**Screening films with (001) faces that contain gold for a target surface energy**

The task is to find, among 11 films with (001) faces that contain gold, one whose surface energy is 0.93 J/m² within 0.02 J/m². Calculations use EAM in LAMMPS, one crystal at a time.

For each candidate, the mean nearest-neighbour distance from earlier calculations is as follows.

| candidate | crystal structure | film | mean nearest-neighbour distance (Å) |
|---|---|---|---|
| Ag3Au(001) | Pmmn | 10.0 Å | 2.8142 |
| AuPd2(001) | Cmcm | 4.0 Å | 2.6997 |
| TiAu4(001) | I4/m | 7.9 Å | 2.8157 |
| AuPd(001) | P2/m | 4.6 Å | 2.7046 |
| NiAu(001) | C2/m | 8.6 Å | 2.5818 |
| Ta8Au(001) | I4/mmm | 6.8 Å | 2.7583 |
| AgAu6(001) | C2/m | 12.7 Å | 2.7783 |
| Cu3Au2(001) | C2/m | 16.7 Å | 2.5680 |
| AuPt3(001) | C2/c | 6.9 Å | 2.7521 |
| Au(001) | fcc | 12.2 Å | 2.8253 |
| Au4Pd(001) | C2/m | 12.0 Å | 2.7606 |

The choice is guided by earlier results for films with (001) faces that contain gold: where the mean nearest-neighbour distance is larger, the surface energy is mostly lower.

First: Cu3Au2(001), with a surface energy of 1.49 J/m².

Above the target. A larger mean nearest-neighbour distance is tried with AuPd(001) (2.7046 Å), which gives 1.17 J/m².

The last two results, on a straight line, call for a mean nearest-neighbour distance near 2.8071 Å. Ag3Au(001) comes closest with 2.8142 Å and gives 1.02 J/m².

Too high. Next comes Au(001), with a larger mean nearest-neighbour distance of 2.8253 Å, giving 0.92 J/m².

The match to 0.93 J/m² identifies this crystal as the one sought. Four runs were made in all.